### Biaxial strain in the (0001) plane as a control parameter for the maximum zone-centre phonon frequency without LO shift of SnSe2 (CdI2 type)

For SnSe2 (CdI2 type), the biaxial strain in the (0001) plane is sought at which the maximum zone-centre phonon frequency without LO shift comes to 233 cm⁻¹, with a tolerance of 1 cm⁻¹. Each run is a PBE+D3(BJ) calculation in CP2K 2026.2. Calculations are available only at -1.2, 0, +1.2 and +2.4 %.

At -1.2 %, the starting point, the value is 243 cm⁻¹.

A value that is too high at the extreme setting of the range leaves only one direction open. The search continued with 0 % and obtained 237 cm⁻¹.

A linear estimate from the last two runs places the target near +0.8 %. The closest setting that can be used is +1.2 %, and it yields 230 cm⁻¹.

Between 0 % and +1.2 % no further setting is available, and neither of their results lies within the tolerance of the target value. The target, 233 cm⁻¹, would be reached at about +0.7 % on a straight line between them. The closest result is that of +1.2 %, 230 cm⁻¹.